Selection of crystals that contain boron with a given mean nearest-neighbour distance

The aim is to find, among 10 crystals that contain boron, one with a mean nearest-neighbour distance of 1.81 Å within 0.02 Å. Candidates are calculated one after the other with rev-vdW-DF2 in VASP. The following table lists the mean atomic mass of each candidate, which is already available.

| candidate | structure | mean atomic mass (u) |
|---|---|---|
| B6PN5 | P-62m | 13.8 |
| MoB | Cmcm | 53.4 |
| AlGa3B2N6 | P3m1 | 28.5 |
| AlInBN3 | Cmcm | 32.4 |
| Al2B2AsN3 | P3m1 | 24.1 |
| Ga2InBN4 | P-6m2 | 40.1 |
| GaB3As2N2 | R3m | 35.0 |
| AlB2As3 | Fmm2 | 45.6 |
| AlBAs2 | Pmm2 | 46.9 |
| GaBBiAs | R3m | 91.1 |

Earlier results for crystals that contain boron show that those with a higher mean atomic mass mostly have a larger mean nearest-neighbour distance. This trend guides the choice of candidates.

A first calculation for AlBAs2 gives 2.07 Å. Being above the target, this calls for a lower mean atomic mass. Al2B2AsN3, at 24.1 u, gives 1.76 Å. A straight line through the last two results puts the target at a mean atomic mass of about 27.8 u. Of the remaining candidates, AlGa3B2N6 comes nearest (28.5 u) and gives 1.80 Å. This result lies within the tolerance, so this crystal is the one looked for.